## Finding the strain along [010] under uniaxial stress that gives MgZnGeO4 (I2_12_12_1) a chosen volume per atom

The task is to find the strain along [010] under uniaxial stress at which MgZnGeO4 (I2_12_12_1) has a volume per atom of 12.16 Å³, within 0.01 Å³, using rigid-ion Morse in LAMMPS 22 Jul 2025. The choice is limited to -1.2, 0, +1.2 and +2.4 %, since runs are possible only there.

At +2.4 %, the first run gives 12.26 Å³. +1.2 % comes next and gives 12.23 Å³. It was chosen because the value so far is too high and stretching a crystal usually gives it more volume. By a straight line through the last two points the target lies at about -1.6 %. The run at -1.2 %, nearest to it, gives 12.15 Å³. The result is within the tolerance, and no further run is needed.